The task is to find the biaxial strain in the (001) plane that puts the density of Ba2HfTiO6 (Fm-3m) at 7.62 g/cm³, with a tolerance of 0.02 g/cm³. We calculate with PET-OMAD-S, using UPET 0.3.1. The available settings are -3, -2, -1 and 0 %. There are no runs at any other setting.

First run, at 0 %: 7.40 g/cm³. Current value: too low. The physics says that stretching a crystal usually lowers its density, so the next setting is -1 %, and it yields 7.51 g/cm³. A linear estimate from the last two runs gives about -2.0 %. The closest available setting is -2 %, and it gives 7.61 g/cm³. Inside the tolerance. The search finishes after three runs.

Here are all the runs from above, in the order they were done.

```
strain (%),density (g/cm³)
0,7.40
-1,7.51
-2,7.61
```